The question here is at which biaxial strain in the (001) plane the maximum zone-centre phonon frequency without LO shift of CuInS2 (I-42d) reaches 310.6 cm⁻¹, within 0.7 cm⁻¹. We answer it with PBEsol calculations in the unnamed code. Only a fixed set of settings is available for runs, namely 0, +1, +2 and +3 %.

The first run, at 0 %, gives 319.5 cm⁻¹.

The first run already used the setting at one end of the range, and the result came out too high. That leaves only the settings on one side, so the next run uses +2 %, which gives 310.6 cm⁻¹. This falls inside the tolerance, so the search is finished.